**The biaxial strain in the (0001) plane at which Na2Be3S4 (P-6m2) reaches a target band gap**

This section looks at the band gap of Na2Be3S4 (P-6m2). We look for the biaxial strain in the (0001) plane where it equals 2.395 eV, within 0.002 eV. All runs use PBE in SIESTA 5.4.2. Only the following settings are possible for the runs: -1.2, 0, +1.2 and +2.4 %.

We start at 0 %. The result is 2.400 eV.

This is above the target. We cannot yet tell which way to move. A second run at +1.2 % gives 2.429 eV.

The last step went the wrong way. So the next run is at -1.2 %, on the other side. It gives 2.395 eV.

This is within the tolerance, and the search is finished.